To find where the mean nearest-neighbour distance of Sn2Pb2Se3S (I4/mmm) equals 2.972 Å within 0.002 Å, we vary the pressure and calculate each setting with r2SCAN in the unnamed plane-wave code. We compute this quantity only at 0, 0.5, 1, 1.5 and 2 GPa.

The first run, at 0 GPa, gives 2.997 Å. The value so far is too high. Since pressure usually brings the atoms closer together, the next run uses 1 GPa, which gives 2.980 Å. A linear estimate from the last two runs puts the target near 1.47 GPa, so we run at 1.5 GPa, the closest available setting, and obtain 2.972 Å. With this value inside the tolerance around the target of 2.972 Å, the search concludes.